We sought the share of Ru replaced by Pt at which the formation energy of PdRuSi (P-62m) reaches −0.49 eV/atom, within 0.03 eV/atom, using PBEsol calculations in VASP 6.6.1. The accessible settings are restricted to 0, 33.3, 66.7 and 100 %.

The starting point was 0 %, which gave −0.43 eV/atom. Starting at the limit of the range, the first run gave too high a value. The remaining settings all lie on one side of it. Of these, 66.7 % comes next. Its run gives −0.66 eV/atom. Because the target lies between the results for 0 % and 66.7 %, we chose 33.3 % in between. This run gave −0.56 eV/atom. No available setting meets the tolerance. The results for 0 % and 33.3 %, two adjacent settings, lie on either side of −0.49 eV/atom. The better of these is 0 %, giving −0.43 eV/atom. Interpolating linearly between them, the target would be reached at about 15 %.